# Screening crystals with the cubic perovskite structure by band gap

Among 8 crystals with the cubic perovskite structure, we search for one whose band gap is 3.110 eV within 0.100 eV. The candidates are calculated one by one with HSE06@PBE, using GPAW. The crystal structures had been relaxed with PBEsol before these calculations.

The table below lists the mean atomic mass of each candidate, which is already known.

```
candidate  mean atomic mass (u)
LaAlO3                     42.8
GeSnO3                     47.9
SrSnO3                     50.9
KZnF3                      32.3
NaNbO3                     32.8
LiZnF3                     25.9
BaLiF3                     40.3
RbPbBr3                   106.5
```

In crystals with the cubic perovskite structure, as earlier results show, the band gap mostly decreases as the mean atomic mass becomes higher. This served as our guide in the search.

For KZnF3, the first candidate, the calculated band gap is 6.293 eV. Since the value is too high, the next choice is SrSnO3, with a higher mean atomic mass of 50.9 u. Its result is 3.179 eV. This is within the tolerance of the target value, so this crystal is the one we wanted and no further candidates need to be checked.